Locating the strain along [100] under uniaxial stress that sets the volume per atom of TiFe2O5 (Cmcm)

We sought the strain along [100] under uniaxial stress at which the volume per atom of TiFe2O5 (Cmcm) reaches 11.749 Å³, within 0.006 Å³, using PBE calculations in VASP. The calculations are limited to -3, -1.5, 0, +1.5 and +3 %.

A first calculation at −1.5 % yielded 11.654 Å³. So far the result is too low. It is known that stretching a crystal usually gives it more volume. The search therefore moves to 0 %. There the value is 11.678 Å³. A linear estimate from the last two runs places the target near +4.4 %. We used the nearest available setting, +3 %, and obtained 11.753 Å³. This lies within the tolerance of the target value. No further runs are needed.